The task is to pick, from 14 crystals that contain lithium, a crystal whose density is 3.4 g/cm³, within 0.2 g/cm³. The density is computed with PBEsol in VASP, one candidate after another. The table below lists the mean atomic mass of each candidate, which is known in advance.

| candidate | structure | mean atomic mass (u) |
|---|---|---|
| Li4AlAgPd2 | R-3m | 46.93 |
| LiAgSb2F12 | R-3m | 36.64 |
| Cs2LiInCl6 | Fm-3m | 60.03 |
| Li2AgSn2 | I4_1/amd | 71.83 |
| LiAuSb | half-Heusler | 108.56 |
| Li2CdSnS4 | Pmn2_1 | 46.66 |
| LiNi2Ag3H4 | Amm2 | 45.20 |
| Li4Fe4SbAsP2 | I4mm | 42.48 |
| Li2FeS3 | C2/m | 27.65 |
| LiGaPdCl6 | P-31c | 43.98 |
| Li2Sc | I4/mmm | 19.61 |
| KLiTiN2 | P-4m2 | 24.38 |
| LiGa2CuS4 | Aem2 | 42.27 |
| BaLiSb | P6_3/mmc | 88.68 |

Earlier results for crystals that contain lithium suggest that a higher mean atomic mass usually goes with a higher density, and we use that to guide the choice.

1. First up is Li4AlAgPd2, and its density is 5.8 g/cm³.
2. Too high, so the next choice is Li2Sc, whose mean atomic mass is lower at 19.61 u. The result is 1.6 g/cm³.
3. A linear estimate based on the last two results points to a mean atomic mass of around 31.32 u. I took Li2FeS3, whose mean atomic mass of 27.65 u is closest, and got 3.1 g/cm³.
4. This is too low. Going to a higher mean atomic mass leads to LiAgSb2F12, at 36.64 u, which gives 3.5 g/cm³.

That is within tolerance, so this crystal is the answer to the search.